# The volume per atom of crystals that contain silicon: a screening

This search goes through 10 crystals that contain silicon to find a volume per atom of 9.32 Å³, within 0.40 Å³. We calculate the volume per atom with PET-OMat-S+D3(BJ) in UPET for one crystal at a time. We start from the mean atomic mass of each candidate, which the table gives:

```
candidate   structure  mean atomic mass (u)
SiS2           P3_121                 30.74
Si3GeC4          P3m1                 25.62
CrSi2          P6_422                 36.06
SiO2        CdI2 type                 20.03
MgCdSi2P4         I-4                 39.60
ZrSiC2         P6_3mc                 35.83
Zr2SiGeO8         I-4                 34.26
Si2GeSn3C4         P1                 53.30
MoSi2          P6_422                 50.71
Si2Ge3SnN8         Pm                 36.06
```

Earlier results for crystals that contain silicon guide the search. In these crystals, the volume per atom is mostly larger when the mean atomic mass is higher.

The first candidate, MoSi2, gives 13.07 Å³. The result lies above the target. We therefore turn to MgCdSi2P4, whose mean atomic mass of 39.60 u is lower, and obtain 20.64 Å³. The value for MgCdSi2P4 moves the wrong way. Clearly the mean atomic mass is not all that counts. A lower mean atomic mass should bring the value down, so we try SiO2 (20.03 u) and find 9.32 Å³. That matches the target of 9.32 Å³, and the search stops after three runs.